## The pressure at which MgO (P6_3/mmc) reaches a given minimum optical phonon frequency

At which pressure does the minimum optical phonon frequency of MgO (P6_3/mmc) reach 297.92 cm⁻¹, within 0.80 cm⁻¹? Calculations with r2SCAN in the unnamed plane-wave code answer this. The choice of setting is limited to 0, 4, 8, 12 and 16 GPa.

First run: 12 GPa. Result: 312.15 cm⁻¹. The value is above the target. The direction is not yet known. A second run at 16 GPa gives 314.00 cm⁻¹. The last step went the wrong way. The next run is at 8 GPa, on the other side. It gives 309.80 cm⁻¹.

The value moved toward the target but did not reach it. A run further on, at 4 GPa, gives 301.01 cm⁻¹. The last step went the right way, but not far enough. The next run is at 0 GPa, further on. It gives 297.74 cm⁻¹. This meets the target 297.92 cm⁻¹. No further runs are needed.